**Searching crystals that contain hafnium for a chosen formation energy**

Using PBEsol in VASP, we will calculate the formation energy of 13 crystals that contain hafnium one by one until we find one at -2.58 eV/atom, allowing a deviation of 0.10 eV/atom. Before we start, let's look at the mean nearest-neighbour distance of each candidate, as found in earlier calculations.

```
candidate             mean nearest-neighbour distance (Å)
Sr4Zr2HfTiO12 (P4/m)                                 2.13
ZrHfS4 (P-4m2)                                       2.52
HfTiGe2O8 (Immm)                                     1.93
HfSi2GeO8 (Pm)                                       1.84
HfFe2MoSb2 (R3m)                                     2.48
Zr2HfTaO8 (C222)                                     2.04
SrHfZn2Cd2Sb4 (P2/m)                                 2.82
HfRuPb2O6 (P4/mmm)                                   2.16
HfSnSe4 (Cmmm)                                       2.63
HfVSe4 (Cmmm)                                        2.50
HfTi2VO8 (P422)                                      1.91
HfSiO4 (P6_3mc)                                      1.68
HfTiN2O (Cm)                                         2.02
```

Here a trend helps: among crystals that contain hafnium, a larger mean nearest-neighbour distance mostly goes with a higher formation energy, according to earlier results. This guides which candidate to try next.

Starting with HfVSe4, the calculation yields -0.82 eV/atom.

The value lies above the target. A crystal with a smaller mean nearest-neighbour distance is therefore next: HfTiGe2O8, whose mean nearest-neighbour distance is 1.93 Å. It gives -2.55 eV/atom.

Here we have found the crystal we wanted, after two runs.